Selection among crystals of two elements by band gap

Which of 13 crystals of two elements has a band gap of 2.61 eV, within 0.30 eV? Candidates were calculated one after another with TASK in VASP. Structural relaxation had been carried out beforehand with r2SCAN. For every candidate, the mean atomic mass is available beforehand, as listed below.

```
candidate	mean atomic mass (u)
Ga2O3 (C2/m)	37
TiO2 (rutile)	27
TiPd3 (Cu3Au type)	92
BSb (R-3m)	66
Si7Ge (Amm2)	34
MgAg3 (P6_3/mmc)	87
GaN (wurtzite)	42
Ga2S3 (Imm2)	47
MgO (rock salt)	20
Ti4O (Pm-3m)	41
Ba2Sr7 (P-3m1)	99
MgO (R-3m)	20
HfO2 (fluorite)	70
```

Earlier results for crystals of two elements show that those with a higher mean atomic mass mostly have a smaller band gap, and this trend guided the choice of candidates.

Starting with Ti4O, we obtain a band gap of 0.00 eV.

Being too low, the value calls for a lower mean atomic mass. For MgO (R-3m), with 20 u, the result is 6.49 eV.

Following the linear estimate of about 33 u for the mean atomic mass, the next candidate was Si7Ge (34 u), which yields 0.90 eV.

Assuming a linear relation between the last two points, the target corresponds to a mean atomic mass of roughly 30 u. Among the candidates left, TiO2 is closest at 27 u, and it yields 2.61 eV.

Since its value matches the target of 2.61 eV within the tolerance, this crystal is the one that was looked for.